### Finding the pressure that gives Ta (bcc) a target mean nearest-neighbour distance

We ask at which pressure the mean nearest-neighbour distance of Ta (bcc) reaches 2.8580 Å, within 0.0010 Å. We answer this with PET-OMat-S calculations in UPET 0.3.1. Calculations are available only at 0, 1.5, 3 and 4.5 GPa.

We start at 0 GPa. This gives 2.8727 Å. The current result is too high. It is known that pressure usually brings the atoms closer together. This points to 1.5 GPa, which yields 2.8651 Å. We draw a straight line through the last two results. It reaches the target at about 2.9 GPa. At 3 GPa, the nearest option, we obtain 2.8577 Å. The search is complete after three runs, as this result lies within the tolerance.